The aim is to find which of 14 crystals of space group C2/c that contain arsenic has a formation energy of -0.414 eV/atom, to within 0.060 eV/atom. The formation energy is calculated for one candidate at a time with PBE+U in VASP.

For each candidate, the mean atomic mass is known in advance:

```
candidate    mean atomic mass (u)
NiCu2As2O7                  37.30
Sr2EuAl2As4                 75.65
GdIr4As6                   125.06
Fe2AsO5                     33.33
Eu3Al2As4                   89.95
CrFeAsO5                    32.84
Li3FeAs2O8                  25.32
NiHgAs2O7                   47.37
MnAg3As2O8                  46.88
MnAsO2F2                    33.31
GdPt3IrAs6                 125.84
Li2MnAs2O7                  27.55
Eu3Ga2As4                   99.45
MnAs2PO9                    29.21
```

Earlier results for crystals of space group C2/c that contain arsenic show that those with a higher mean atomic mass mostly have a higher formation energy, which guides the choice of candidate.

The search starts with Fe2AsO5, which gives -1.689 eV/atom. Since this lies below the target, the next candidate is GdIr4As6, with a higher mean atomic mass of 125.06 u. It gives -0.393 eV/atom. The search is complete after two runs, as this is the crystal sought.